I want to find, among 8 crystals that contain silicon, one with a band gap of 1.194 eV, within 0.009 eV. I compute the candidates one after another with PBEsol in VASP.

The candidates and their known mean atomic masses:

```
candidate	structure	mean atomic mass (u)
Ru2SiGe	P2_1	75.71
CoPtSiGe	P4mm	88.68
ZrSi3O8	Pmmm	25.29
Zr2SiN4	spinel	38.08
Si11Sn	Cm	35.64
ScPdSi	Pnma	59.82
CoIrSi	Pm	93.08
SiGe5P8	Cc	45.64
```

For crystals that contain silicon, earlier results show the mean atomic mass and the band gap mostly moving in opposite directions: a higher mean atomic mass, a smaller band gap. I choose the candidates with this in mind.

The first candidate is CoPtSiGe, which gives 0.000 eV.

Since the result falls short of the target, I choose ZrSi3O8, with a lower mean atomic mass of 25.29 u. It yields 1.192 eV.

The result is close enough to 1.194 eV, so this crystal is my answer.